### Selecting a crystal from the crystals that contain tantalum by its Young's modulus

The aim was to identify, among 11 crystals that contain tantalum, a crystal whose Young's modulus is 214.5 GPa to within 6.0 GPa, with each candidate calculated in turn by MACE-MPA-0 in MACE.

For each candidate, the table below gives the volume per atom obtained in earlier calculations.

| candidate | structure | volume per atom (Å³) |
|---|---|---|
| LuYTa2O8 | C2 | 12.325 |
| Ta3Cu4 | I4/mmm | 14.716 |
| TaRuW | Amm2 | 15.981 |
| TaAlCo4 | F-43m | 12.137 |
| Ba2HfTaO6 | P4/mmm | 14.535 |
| TaRuSe4 | P2_1/c | 19.760 |
| TaNbN2 | P321 | 11.345 |
| Ta2Nb2CN3 | C2/m | 10.914 |
| TaNbC2 | Pm | 12.285 |
| Ta2Co7Mo4 | R3m | 12.956 |
| Ta5NbCN2 | P1 | 13.769 |

Since earlier results for crystals that contain tantalum show that a larger volume per atom mostly goes with a lower Young's modulus, the candidates are chosen with this in mind. Calculated first, TaRuSe4 has a Young's modulus of 133.8 GPa. The value lies below the target, and the next candidate, TaRuW, has a smaller volume per atom of 15.981 Å³. It yields 211.9 GPa. This matches the target of 214.5 GPa within the tolerance, so this crystal is the one in question.